So we have 12 crystals of space group P-43m that contain arsenic to pick from. Target minimum optical phonon frequency: 66.25 cm⁻¹, tolerance 3.00 cm⁻¹. Calculations are PBEsol in GPAW 26.7.0, one crystal at a time.

Earlier calculations gave the mean nearest-neighbour distance for every candidate. The table lists them.

```json
[
  {"candidate": "Al4SbAs3", "mean nearest-neighbour distance (Å)": 2.50},
  {"candidate": "AlIn3As4", "mean nearest-neighbour distance (Å)": 2.53},
  {"candidate": "Al4As3P", "mean nearest-neighbour distance (Å)": 2.42},
  {"candidate": "Al4AsP3", "mean nearest-neighbour distance (Å)": 2.39},
  {"candidate": "GaAl3As4", "mean nearest-neighbour distance (Å)": 2.46},
  {"candidate": "Ga3AlAs4", "mean nearest-neighbour distance (Å)": 2.46},
  {"candidate": "Si3As4", "mean nearest-neighbour distance (Å)": 2.40},
  {"candidate": "AlB3As4", "mean nearest-neighbour distance (Å)": 2.16},
  {"candidate": "Ga4As3P", "mean nearest-neighbour distance (Å)": 2.42},
  {"candidate": "Al4Sb3As", "mean nearest-neighbour distance (Å)": 2.56},
  {"candidate": "Al3InAs4", "mean nearest-neighbour distance (Å)": 2.49},
  {"candidate": "Al3SbAs4", "mean nearest-neighbour distance (Å)": 2.51}
]
```

In crystals of space group P-43m that contain arsenic, earlier results link the two the other way round. A larger mean nearest-neighbour distance mostly means a lower minimum optical phonon frequency. We let that steer the choice.

Start with Ga3AlAs4. It comes out at 70.11 cm⁻¹. That's above the target. We go for a larger mean nearest-neighbour distance: Al3InAs4, with 2.49 Å. Result: 65.90 cm⁻¹. That matches 66.25 cm⁻¹. This is the one. It took two runs.